Among 14 crystals of four elements, one with a minimum optical phonon frequency of 18.7 cm⁻¹, to within 4.0 cm⁻¹, is sought. Each candidate is calculated in turn with PET-OMat-S in UPET.

The following values of bulk modulus come from earlier calculations on the candidates.

```
candidate           bulk modulus (GPa)
NiCuAgSn (Pmn2_1)                  111
BaTiTe2H2 (Pmm2)                    54
AlB2PN2 (P3m1)                     195
SrNiAgAs2 (I-4m2)                   69
InBAsP (Pmn2_1)                     82
Ba2TaAlO6 (P4/mmm)                 153
TiPtRuW (P4mm)                     208
Hg5TeSe3S (Imm2)                    40
Zn5HgTe4Se2 (P3m1)                  44
V2CoIrSi8 (R3m)                    140
Ti3Cr3Al2C4 (P3m1)                 166
Ti4CrFe2Ni (R3m)                   168
Fe2CoNiB2 (Fmm2)                   228
CsSrAl7Ge (P4mm)                    43
```

Earlier data on crystals of four elements show that the minimum optical phonon frequency is mostly higher where the bulk modulus is higher. This holds for crystals of four elements and directs the search.

For InBAsP, the first candidate, the minimum optical phonon frequency comes out as 61.2 cm⁻¹. Since the value is above the target, Hg5TeSe3S is chosen for its lower bulk modulus of 40 GPa. Its result is 16.3 cm⁻¹. This crystal meets the target of 18.7 cm⁻¹, so the search stops here.